Calculations with PET-OMAD-S, performed in UPET, are used to find the biaxial strain in the (001) plane that brings the density of SrHfMo2P6 (Pma2) to 6.17 g/cm³ within 0.01 g/cm³. The settings accessible to the calculations are restricted to 0, +0.5, +1 and +1.5 %.

A first run at 0 % gives 6.22 g/cm³.

The last value was found to be too high. This points to the side of +0.5 %, because stretching a crystal usually lowers its density, and a value of 6.17 g/cm³ was obtained with that setting.

This result meets the target within the tolerance. The search was accordingly concluded, two runs having been made in all.